To locate the number of layers giving an ionisation energy of 5.20 eV (within 0.02 eV) for MoSe2 (P6_3/mmc), a series of LDA calculations was run in PySCF 2.15.1. Structural relaxation had been carried out beforehand with PBE+D3(BJ), and those structures were used without change. The grid of settings comprised 1, 2, 3 and 4 layers only.

The search began at 4 layers, where the value was 5.09 eV. A value that was too low came from the first run, which used an extreme setting. The remaining settings all lay on one side, so 2 layers was taken next, with a result of 5.21 eV. This lay close enough to the target of 5.20 eV, and the search stopped after two runs.